Matching a target Fermi velocity within crystals with the rock-salt structure that contain carbon

Which of 8 crystals with the rock-salt structure that contain carbon has a Fermi velocity of 5.6 ×10⁵ m/s, within 0.1 ×10⁵ m/s? The Fermi velocity is calculated with PBEsol in Elk 10.4.9, one candidate at a time. The structures used here come from an earlier relaxation with PBE.

The mean atomic mass of each candidate is known beforehand. The values are:

| candidate | mean atomic mass (u) |
|---|---|
| ZrC | 51.6 |
| SiC | 20.0 |
| TaC | 96.5 |
| TiC | 29.9 |
| PdC | 59.2 |
| NbC | 52.5 |
| SnC | 65.4 |
| VC | 31.5 |

For crystals with the rock-salt structure that contain carbon, earlier results indicate that a higher mean atomic mass mostly goes with a higher Fermi velocity. The search uses this relation. First, VC is calculated, with a Fermi velocity of 4.7 ×10⁵ m/s. The value is too low. Moving to a higher mean atomic mass, we calculate ZrC, whose mean atomic mass is 51.6 u, and obtain 5.5 ×10⁵ m/s. The search ends here after two runs: this crystal meets the target.